Among 10 point defects in crystals that contain oxygen, we look for one whose change in volume per atom is 2.5 %, to within 0.2 %. Each candidate is calculated separately with LDA, using CP2K. From earlier calculations, the distance to the site's neighbours of each candidate is already known. The values are listed below.

```
candidate  crystal structure                                                              defect  mean distance to neighbours (Å)
Al4CO4                Cmc2_1                                                            12.5% Pb                             2.25
CdH2O2                 P-3m1  In-doped, +1% biaxial strain in the (0001) plane, cell of 30 atoms                             2.22
Al2O3                   R-3c                                                            16.7% Br                             2.69
SiO2                P4_2/mnm                                           F-doped, cell of 24 atoms                             1.95
SnO                   P4/nmm                                          Br-doped, cell of 32 atoms                             2.84
MgZn2CdO4                 Pm                                                            12.5% In                             2.07
MgZn2O3                 P3m1                                                             16.7% N                             1.98
Mg6ZnCdO8               P2/m                                                             6.25% F                             2.24
CdGeO3                   R-3                                                              25% Sb                             2.58
ZnAl4CdO8              F-43m                                                            12.5% Ge                             2.04
```

Among point defects in crystals that contain oxygen, a larger distance to the site's neighbours has mostly gone together with a larger change in volume per atom in earlier results. This helps us decide which candidate to try next. We begin with MgZn2O3 with 16.7% N, which gives 0.2 %. This is too low, so we turn to a crystal with a larger distance to the site's neighbours: ZnAl4CdO8 with 12.5% Ge, whose distance to the site's neighbours is 2.04 Å. It gives 2.5 %. That matches the target of 2.5 %, so this is the crystal we wanted, and the search is complete after two runs.